### Setting the maximum zone-centre phonon frequency without LO shift of CrSe2 (P6_3/mmc) through the biaxial strain in the (0001) plane

The question is at which biaxial strain in the (0001) plane the maximum zone-centre phonon frequency without LO shift of CrSe2 (P6_3/mmc) reaches 407.6 cm⁻¹, within 0.8 cm⁻¹. It is answered by calculations with r2SCAN+rVV10 in VASP. At settings other than -2, -1, 0, +1 and +2 %, no runs could be done.

At −2 %, the first calculation yields 414.1 cm⁻¹. The value from the first run is too high, and that run used the extreme setting. Accordingly, the search continues on the one remaining side with −1 %, which gives 411.0 cm⁻¹. A linear estimate from the last two results places the target near +0.1 %. The run is made at 0 %, the closest available setting, and yields 407.2 cm⁻¹. The deviation from the target is now within the tolerance, and the search is concluded.